For GaN (wurtzite), the share of Ga replaced by Al giving a volume per atom of 10.81 Å³ (within 0.06 Å³) is determined by a series of PBE runs in VASP. No settings other than 0, 16.7, 50, 83.3 and 100 % were considered in the runs.

The search is started at 50 %, which gives 11.19 Å³.

With the value too high and only one run available, the direction is unknown. A second run is therefore made at 83.3 %, giving 10.82 Å³. The target of 10.81 Å³ is met within the tolerance, and the search is stopped.